For Ni (fcc), the thickness of a film with (110) faces is sought at which the work function equals 4.567 eV to within 0.005 eV. Each run uses PBEsol in VASP. Calculations are available only at 3.7, 7.3, 11 and 14.7 Å.

At 14.7 Å, the first run yields 4.659 eV. The value from the first run, at the end of the range, is too high. The search therefore continues on the one remaining side with 11 Å, which yields 4.628 eV. The target is not yet reached in this direction. At 7.3 Å, further on, the value is 4.585 eV. The change was in the right direction, though too small, so 3.7 Å is tried next, with 4.567 eV. With this result inside the tolerance, the search is complete after four runs.